**Step by step: reaching a chosen longitudinal speed of sound in La2O3 (P-3m1) by changing the pressure**

Our question is simple to state: what pressure brings the longitudinal speed of sound of La2O3 (P-3m1) to 5.333 km/s, to within 0.020 km/s? Calculations with PBEsol in Quantum ESPRESSO will tell us. Runs are available at 0, 2, 4, 6 and 8 GPa and at no other settings.

The first run, at 0 GPa, gives 5.193 km/s.

The value from the first run, made at the end of the range, is too low. The remaining settings all lie on one side, so 4 GPa comes next. It yields 5.439 km/s.

Drawing a straight line through the last two results, we expect the target near 2.3 GPa. We run at 2 GPa, the closest setting we can use, and get 5.324 km/s.

At 2 GPa we get 5.324 km/s, which meets the target. The search needed three runs.